The biaxial strain in the (001) plane needed for a given density of Cd2Sb2O7 (Fd-3m)

To find the biaxial strain in the (001) plane at which Cd2Sb2O7 (Fd-3m) has a density of 7.099 g/cm³ within 0.020 g/cm³, runs at several settings are calculated with PET-OMat-S+D3(BJ) in UPET. Calculations are available only at -3, -2, -1 and 0 %.

At -2 %, the first calculation gives 7.060 g/cm³. So far the value is too low. It is known that stretching a crystal usually lowers its density, and this points to -3 % as the next setting. The calculation there gives 7.145 g/cm³. Neither -3 % nor -2 % gives a result within the tolerance, even though they are neighbours and the target of 7.099 g/cm³ lies between their results. The closer one is -2 %, at 7.060 g/cm³. A straight-line estimate puts the target at about -2.5 %.